The question is at which strain along [001] under uniaxial stress the mean nearest-neighbour distance of ZrTiSi3Ge (C2) reaches 2.640 Å, within 0.002 Å. I answered it with PET-MAD-S 1.6 calculations in UPET. The choice is limited to 0, +1.2, +2.4 and +3.6 %, so any answer has to be one of those.

Starting at 0 %, the run gives 2.612 Å. At this point the result is too low. The physics helps here: stretching a crystal usually moves its atoms apart. So +1.2 % is the sensible next step, and it returns 2.626 Å. A linear estimate from the last two runs says about +2.4 %. So the next run is at +2.4 %, the nearest available, giving 2.639 Å. The result is within the tolerance around the target, which ends the search after three runs.